At which strain along [001] under uniaxial stress does the band gap of TlBr (rock salt) reach 2.453 eV, within 0.006 eV? HSE06@PBE calculations in GPAW answer this. Structural relaxation preceded these calculations and used PBEsol. Calculations are available only at the following settings: -1.2, 0, +1.2 and +2.4 %.

The search begins at +2.4 %, with a result of 2.574 eV. Because the first setting lay at the limit of the range and the value came out too high, only one side is left to search. The run at 0 % gives 2.502 eV. The last two runs, joined by a straight line, meet the target at about −1.6 %. The run at −1.2 %, the nearest available, gives 2.457 eV. The result meets the target of 2.453 eV within the tolerance, so no further run is needed. The search took three runs.

The runs described above are listed below in the order in which they were made.

```
strain (%)  band gap (eV)
2.4                 2.574
0                   2.502
−1.2                2.457
```